For Si2N2O (Cmc2_1), the minimum direct gap is to be brought to 4.88 eV, within 0.02 eV, by choice of biaxial strain in the (100) plane. Each run is a calculation with WC in SIESTA 5.4.2. Before these calculations, the structures were relaxed with PBEsol. Only the following settings are available for calculation: 0, +1, +2 and +3 %.

A first calculation at 0 % returns 5.09 eV. The first run lies at a limit of the range, and its result is too high. Only one direction is left. The run at +2 % gives 4.88 eV. This meets the target: at +2 %, the value is 4.88 eV. The search took two runs.